**A target maximum zone-centre vibration frequency for MgO (rock salt): search over the share of Mg replaced by Zn**

The maximum zone-centre vibration frequency of MgO (rock salt) is to be brought to 513.1 cm⁻¹, within 5.0 cm⁻¹. The required share of Mg replaced by Zn is found by runs with MACE-MPA-0+D3(BJ), done in MACE. Calculations can be carried out at 0, 25, 50, 75 and 100 %, and at no other settings.

The first run is made at 0 %. It gives 526.7 cm⁻¹. Too high a value was returned by the first run. That run had been made at an extreme setting. For this reason the remaining candidates all lie on one side, and 25 % is taken next. The result is 501.7 cm⁻¹. The target of 513.1 cm⁻¹ is bracketed by 0 % and 25 %. These settings are neighbours, so nothing lies between them. Neither result is within the tolerance. 25 % gives the closest value, 501.7 cm⁻¹. The estimate from a straight line between the two is about 14 %.